Calculations with r2SCAN in the unnamed code are used to determine the biaxial strain in the (001) plane at which Zn3TeS2 (I-4m2) has a band gap of 1.457 eV, within 0.020 eV. Runs can be carried out at -4.5, -3, -1.5 and 0 %, and at no other settings.

For the first run, at 0 %, the value obtained is 1.669 eV. Because the opening run at the extreme end of the range already produced a value above the target, the search could move in one direction only. At -3 % the result was 1.445 eV. Since the target of 1.457 eV is met within the tolerance, the search stops here.